The search concerns 11 crystals that contain nitrogen, of which one with a band gap of 0.6 eV (within 0.1 eV) is wanted. Each band gap is calculated separately with LDA in GPAW. The crystal structures had been relaxed beforehand with HSE06. The table below gives the mean atomic mass, which is known beforehand for each candidate.

```
candidate  structure  mean atomic mass (u)
Ga3PN2        Cmc2_1                 44.69
AlBPN           P3m1                 20.69
Ga3SbN2       Cmc2_1                 59.82
AgCSN            R3m                 41.49
SrNbNO2         P4mm                 45.31
LuYN2          P-3m1                 72.97
Y3Si5N9O        Pbcm                 30.51
GaBN2          P-4m2                 27.14
CaHfN2          R-3m                 61.65
AlN        rock salt                 20.49
Ga3AsN2       Cmc2_1                 52.02
```

Among crystals that contain nitrogen, a smaller band gap is mostly seen where the mean atomic mass is higher, according to earlier results. This guides the selection.

1. As the first candidate, Ga3PN2 is calculated, and its band gap comes out as 1.9 eV.
2. Too high a value is obtained, so the search moves to a higher mean atomic mass. For CaHfN2, with 61.65 u, the result is 0.4 eV.
3. With a straight line through the last two results, the target is placed at a mean atomic mass of about 59.39 u. Of the candidates left, Ga3SbN2 is nearest, at 59.82 u, and the result is 0.6 eV.

With this result, the search is concluded. This crystal meets the target.